The biaxial strain in the (001) plane at which In3As2P (Pmm2) attains a mean nearest-neighbour distance of 2.615 Å, within 0.001 Å, is sought through calculations with MACE-MPA-0 in MACE 0.3.16. The runs are restricted to -2, -1, 0, +1 and +2 %.

At +2 % the result is 2.639 Å.
The result is too high, and because stretching a crystal usually moves its atoms apart, the correction points toward 0 %. The run there gives 2.626 Å.
A linear estimate places the target at about -1.7 %. The run at the nearest setting, -2 %, yields 2.613 Å.
The target lies between the results at -2 % and 0 %, so -1 % is tried next, giving 2.619 Å.
Between the neighbouring settings -2 % and -1 %, the result passes 2.615 Å, but neither setting comes within the tolerance. -2 % comes closest, with 2.613 Å. A linear estimate puts the target at about -1.7 %.